Finding the strain along [001] under uniaxial stress that gives MgAl2O4 (spinel) the wanted mean nearest-neighbour distance

For MgAl2O4 (spinel), we look for the strain along [001] under uniaxial stress at which the mean nearest-neighbour distance comes to 1.9077 Å, allowing 0.0010 Å either way. We use PET-OMAD-S in UPET for each calculation. The available settings are -3, -2, -1 and 0 %, and runs can only be done at these values.

The first run, at 0 %, gives 1.9272 Å. So far the value is too high. Here some physics helps: stretching a crystal usually moves its atoms apart. Following that, we try -1 % and get 1.9192 Å.

A linear estimate based on the last two runs points to about -2.4 %. At -2 %, the nearest available setting, the result is 1.9119 Å. Following a straight line through the last two runs, the target should be at about -2.6 %. So we try -3 %, the nearest available setting, and get 1.9053 Å. Between -3 % and -2 % there are no other settings to try, and the target of 1.9077 Å falls between their results. Neither result is within the tolerance, though. The best we have is -3 %, at 1.9053 Å. A straight-line estimate puts the target at about -2.6 %.